Finding the share of Se replaced by S that gives NbW3Se8 (Pm) its wanted formation energy

The task: find the share of Se replaced by S that gives NbW3Se8 (Pm) a formation energy of -0.7996 eV/atom, within 0.0200 eV/atom. We use rev-vdW-DF2 in VASP. Only the settings 0, 12.5, 62.5, 75 and 100 % are available for a run, and the search stays within them.

At 12.5 %, the first calculation yields -0.5656 eV/atom. The result lies above the target, and one run leaves the direction open. We therefore calculate at 75 % and find -0.7898 eV/atom. With this value inside the tolerance, no further run is needed.